The effective hole mass of crystals that contain lead and the search for a target value

The search is among 15 crystals that contain lead. The target is an effective hole mass of 1.022 mₑ, within 0.040 mₑ. Calculations are made singly, with GLLB-SC in GPAW 26.7.0. The crystal structures were relaxed beforehand with PBE. This is a different method.

The band gap of each candidate is known from earlier calculations. The values are listed below.

| candidate | band gap (eV) |
|---|---|
| HgPbS2 (R3m) | 1.4 |
| PbBrCl (Cmmm) | 4.6 |
| CdPbSe2 (R3m) | 2.1 |
| TiPb3F10 (Pmmm) | 3.3 |
| Pb3TeSe2 (Immm) | 1.1 |
| PbSe (rock salt) | 1.1 |
| Pb2SeS (Fd-3m) | 1.1 |
| CdPbTe2 (R3m) | 1.7 |
| Mg3Sn2PbSe6 (C2/m) | 1.2 |
| Cs2BaPbCl6 (P4/mmm) | 4.8 |
| SiPbO3 (cubic perovskite) | 3.2 |
| Si7PbC8 (P3m1) | 0.6 |
| MgSnPb4Se2S4 (Pm) | 0.6 |
| CdPbSeS (P3m1) | 2.1 |
| PbClF (P4/nmm) | 6.0 |

Earlier results for crystals that contain lead show that those with a larger band gap mostly have a larger effective hole mass. This is used to guide the choice. The search begins with Cs2BaPbCl6. It gives 0.441 mₑ. The result is too low. A larger band gap is therefore sought. PbClF is chosen (6.0 eV), and it gives 1.058 mₑ. With this crystal, the search is complete after two runs.